## Finding the biaxial strain in its plane that gives NbSe2 (single layer) the wanted work function

Using VASP 6.6.1 with LDA, I searched for the biaxial strain in its plane at which the work function of NbSe2 (single layer) comes to 5.832 eV, within 0.005 eV. The runs are limited to the following settings: -0.75, 0, +0.75 and +1.5 %.

Run 1 at 0 % comes out at 5.774 eV. That's too low, and one run doesn't show which way to go, so the next is at +1.5 %. It gives 5.835 eV. That meets the target of 5.832 eV within the tolerance. The search is finished.